# SiC (zinc blende): thickness of a hydrogen-capped film with (110) faces needed for a given electron affinity

SiC (zinc blende), electron affinity. Want 3.53 eV, within 0.04 eV. Will scan thickness of a hydrogen-capped film with (110) faces. PBE calculations in VASP. The available settings are 6.2, 10.8, 15.5 and 20.1 Å. Nothing in between can be run.

Started at 15.5 Å. Result: 3.37 eV. Value too low so far. Direction unknown, so tried 10.8 Å. Got 3.26 eV. Wrong direction. Next: 20.1 Å, on the other side. It gives 3.51 eV. This is within the tolerance of the target. The search ends.